Search over biaxial strain in the (0001) plane for a chosen mean nearest-neighbour distance of Te (P3_121)

Using PBE+D3 in CP2K, I searched for the biaxial strain in the (0001) plane at which Te (P3_121) has a mean nearest-neighbour distance of 2.9309 Å, to within 0.0007 Å. The available runs cover 0, +0.8, +1.6 and +2.4 % and nothing in between.

Starting at 0 %, I obtain 2.9456 Å. My first run used a setting at one end of the available range, and the value came out too high. That left only the settings on one side. I ran +1.6 % next, and it gave 2.9363 Å. The linear estimate from the last two points is +2.53 %. I take +2.4 % as the nearest available setting. It gives 2.9312 Å. That is close enough, so no further runs were needed.